In this example, runs with PET-OMat-S in UPET are made at different settings of biaxial strain in the (100) plane until the volume per atom of NaLiCl2O8 (Amm2) lies within 0.05 Å³ of 13.97 Å³. The setting can take only the values -2.4, -1.2, 0, +1.2 and +2.4 %, and each run uses one of these.

Starting at 0 %, the calculation gives 13.71 Å³. Result so far: too low. Physical basis for the next step: stretching a crystal usually gives it more volume. Next setting: +1.2 %, giving 13.98 Å³. This agrees with the target of 13.97 Å³ to within the tolerance, which ends the search after two runs.